Among 10 crystals of space group P-3m1, one with a volume per atom of 14.13 Å³ (within 0.90 Å³) is sought. Candidates are calculated one after the other with PBE in Quantum ESPRESSO. The following table lists the mean atomic mass of the candidates, which is known beforehand.

| candidate | mean atomic mass (u) |
|---|---|
| ScAl2N3 | 23.49 |
| K2MnAuCl6 | 54.28 |
| Rb2MnAuCl6 | 63.55 |
| HgSn2Se3 | 112.49 |
| Al2Co | 37.63 |
| Al2FeCo3 | 47.77 |
| Cs2MnAuCl6 | 73.04 |
| CsInI2 | 125.38 |
| Mg2CdAs2 | 62.17 |
| Cs2MgTiBr6 | 81.74 |

Since earlier results for crystals of space group P-3m1 show that a larger volume per atom is mostly found together with a higher mean atomic mass, the candidates were chosen accordingly.

A first calculation for HgSn2Se3 yields 26.29 Å³. To bring the result down, Cs2MnAuCl6 was tried, having a lower mean atomic mass of 73.04 u. It gives 30.28 Å³. For Cs2MnAuCl6, the result went the wrong way despite its mean atomic mass. Other factors besides mean atomic mass clearly play a part, so further candidates are calculated. As the result is above the target, Al2Co was chosen next for its lower mean atomic mass (37.63 u). This gives 13.66 Å³. With the target of 14.13 Å³ matched within tolerance, the search ends at this crystal after three runs.